**Locating a prescribed change in volume per atom within a set of point defects in crystals that contain sulfur**

Among 14 point defects in crystals that contain sulfur, the aim is to find one with a change in volume per atom of 3.61 %, within 0.20 %. The change in volume per atom is calculated with PBE+D3(BJ) in GPAW, one candidate at a time. For each candidate, earlier calculations provide the distance to the site's neighbours. They are summarised below.

```
candidate  crystal structure                      defect  mean distance to neighbours (Å)
Bi3Te2S                P-3m1                       25% B                             2.51
ZrWSe2S2                P3m1                    12.5% Cl                             2.61
VWS4                   P-6m2  Cl-doped, cell of 24 atoms                             2.43
ZrHfSeS3                P3m1  Cl-doped, cell of 24 atoms                             2.66
WMo3S8                  Pmm2   I-doped, cell of 24 atoms                             2.79
ZrHfSe2S2              P-3m1  Cl-doped, cell of 24 atoms                             2.65
SnS2               CdI2 type  Hf-doped, cell of 27 atoms                             2.57
Ga8Se7S                 P3m1                    14.3% As                             2.44
ZrHfS4                  P2/m  Sb-doped, cell of 24 atoms                             2.60
Mo2SeS3                 Pmm2  Te-doped, cell of 24 atoms                             2.68
NbWSe2S2                P3m1  Cr-doped, cell of 24 atoms                             2.42
HgS                   P3_221  Tl-doped, cell of 24 atoms                             2.76
V2SeS3                  P3m1  Te-doped, cell of 24 atoms                             2.67
TiMoS4                 P-6m2   P-doped, cell of 24 atoms                             2.43
```

Among point defects in crystals that contain sulfur, the distance to the site's neighbours and the change in volume per atom mostly rise together, according to earlier results. The search uses this relation.

The calculation begins with Cl-doped ZrHfSe2S2 and yields -1.03 %. Since the result is too low, a candidate with a larger distance to the site's neighbours is chosen. Tl-doped HgS has a distance to the site's neighbours of 2.76 Å and gives -0.56 %. The result is below the target. Moving to a larger distance to the site's neighbours leads to I-doped WMo3S8, whose distance to the site's neighbours is 2.79 Å. The calculation gives 3.48 %. It meets the target of 3.61 % within the tolerance. The search ends after three runs.